The question is at which share of Al replaced by In the lattice parameter a of GaAlN2 (P3m1) reaches 3.291 Å, to within 0.010 Å. Calculations with the unnamed plane-wave code at the PBEsol level are used to answer it. Calculations are, however, available only at 0, 33.3, 66.7 and 100 %, so the answer must be drawn from these settings alone.

The first run, at 33.3 %, gives 3.215 Å.

The value falls short of the target. Since one run alone does not reveal the direction of change, a further calculation is performed at 66.7 %, yielding 3.286 Å. This falls within the tolerance, and the search concludes after two runs.